Which of 13 crystals that contain selenium has a density of 8.3 g/cm³, to within 0.1 g/cm³? To answer this, the density is calculated with rVV10 in the unnamed code for one candidate at a time. Each candidate is listed below with its mean atomic mass, which does not need to be calculated.

```
candidate	mean atomic mass (u)
As2Se3 (Pnma)	77.35
GeBiSbSe4 (R3m)	102.75
Pt2SeS3 (P3m1)	94.22
NbMoTeSe3 (P3m1)	92.23
W3MoSe8 (Imm2)	106.60
WMo3Se8 (P-6m2)	91.95
GeSnTeSe2 (R3m)	95.38
TiSe2 (P-3m1)	68.60
H2SeC6S2Cl2 (P-1)	22.16
GeSe (R-3m)	75.80
GeSnSe2 (Pmc2_1)	87.32
WMoSe3S (P3m1)	91.46
Pt3PbSe4S4 (P2/m)	103.05
```

Earlier results for crystals that contain selenium show that those with a higher mean atomic mass mostly have a higher density, and this guides the choice of candidates. The search begins with GeSnTeSe2, whose density is calculated to be 5.7 g/cm³. This result is too low, so a crystal with a higher mean atomic mass is taken next: W3MoSe8, with a mean atomic mass of 106.60 u. It gives 8.3 g/cm³. With this value, the crystal meets the target of 8.3 g/cm³ and the search is complete after two runs.